The substitution energy of germanium-doped crystals: a screening for a specified value

Calculations with PBE in Quantum ESPRESSO are used to find which of 15 germanium-doped crystals has a substitution energy of 4.7 eV to within 0.2 eV, treating one candidate at a time. The table below lists the distance to the site's neighbours of each candidate, as obtained in earlier calculations.

```json
[
  {"candidate": "ScNiSb", "crystal structure": "half-Heusler", "defect": "Ge-doped, cell of 24 atoms", "mean distance to neighbours (Å)": 2.6000},
  {"candidate": "SiO2", "crystal structure": "P4_12_12", "defect": "Ge-doped, cell of 24 atoms", "mean distance to neighbours (Å)": 1.7510},
  {"candidate": "GaB2P3", "crystal structure": "I-4m2", "defect": "Ge-doped, cell of 30 atoms", "mean distance to neighbours (Å)": 2.0916},
  {"candidate": "MgAl", "crystal structure": "R-3m", "defect": "Ge-doped, cell of 32 atoms", "mean distance to neighbours (Å)": 3.0369},
  {"candidate": "GaPt6Bi", "crystal structure": "P4/mmm", "defect": "Ge-doped, cell of 32 atoms", "mean distance to neighbours (Å)": 2.8032},
  {"candidate": "PdPtSi", "crystal structure": "half-Heusler", "defect": "Ge-doped, cell of 24 atoms", "mean distance to neighbours (Å)": 2.5362},
  {"candidate": "In6AsP5", "crystal structure": "P3m1", "defect": "Ge-doped, cell of 36 atoms", "mean distance to neighbours (Å)": 2.6306},
  {"candidate": "AlNi", "crystal structure": "R-3m", "defect": "Ge-doped, cell of 32 atoms", "mean distance to neighbours (Å)": 2.6221},
  {"candidate": "RuSi", "crystal structure": "P2_13", "defect": "Ge-doped, cell of 32 atoms", "mean distance to neighbours (Å)": 2.7558},
  {"candidate": "GaN", "crystal structure": "wurtzite", "defect": "Ge-doped, cell of 36 atoms", "mean distance to neighbours (Å)": 2.2879},
  {"candidate": "Hf3Si3N8", "crystal structure": "R3", "defect": "Ge-doped, cell of 28 atoms", "mean distance to neighbours (Å)": 2.3249},
  {"candidate": "ZrHfSi2O8", "crystal structure": "I-4m2", "defect": "Ge-doped, cell of 36 atoms", "mean distance to neighbours (Å)": 1.7465},
  {"candidate": "ScInO3", "crystal structure": "R32", "defect": "Ge-doped, cell of 40 atoms", "mean distance to neighbours (Å)": 2.1822},
  {"candidate": "ScBO3", "crystal structure": "R-3c", "defect": "Ge-doped, cell of 40 atoms", "mean distance to neighbours (Å)": 1.8139},
  {"candidate": "GaIn3Br3", "crystal structure": "Pm-3m", "defect": "Ge-doped, cell of 28 atoms", "mean distance to neighbours (Å)": 2.9741}
]
```

The choice of the next candidate is guided by earlier results for germanium-doped crystals, in which a larger distance to the site's neighbours is mostly accompanied by a lower substitution energy.

The first crystal taken up is Ge-doped RuSi, and its substitution energy is found to be 0.8 eV. As the value is too low, a candidate with a smaller distance to the site's neighbours is selected, namely Ge-doped ScBO3, with 1.8139 Å. Its result is 4.7 eV. With this result inside the tolerance, the search identifies this crystal as the one sought.